Which of 9 crystals of space group R3m has a maximum zone-centre phonon frequency without LO shift of 437.65 cm⁻¹, within 20.00 cm⁻¹? To find out, I calculated the maximum zone-centre phonon frequency without LO shift for one candidate at a time. I used MACE-MPA-0+D3(BJ) in MACE.

The following table gives the mean atomic mass of each candidate, which is already known.

| candidate | mean atomic mass (u) |
|---|---|
| Mg2Pb3SeS4 | 87.74 |
| AgAuI2O8 | 57.22 |
| AgAuBr2O8 | 49.39 |
| Sb3AsTe4Se2 | 110.85 |
| BeSnAs2 | 69.39 |
| AgBiAsI | 129.67 |
| AgBiSbI | 141.38 |
| AgBiPI | 118.68 |
| CuBiAsCl | 95.72 |

Among crystals of space group R3m, a higher mean atomic mass mostly goes with a lower maximum zone-centre phonon frequency without LO shift. This is known from earlier results. It helps us choose the next candidate.

1. For the first run, I chose Mg2Pb3SeS4. Its calculated maximum zone-centre phonon frequency without LO shift is 316.68 cm⁻¹.
2. Since the value is too low, the search moves to a lower mean atomic mass. The next candidate is AgAuI2O8, with 57.22 u. It gives 757.47 cm⁻¹.
3. I drew a straight line through the last two results. It meets the target at a mean atomic mass of roughly 79.36 u. BeSnAs2 is nearest to this, with 69.39 u, and gives 424.69 cm⁻¹.

The target of 437.65 cm⁻¹ is met within the tolerance. The search over crystals took three runs.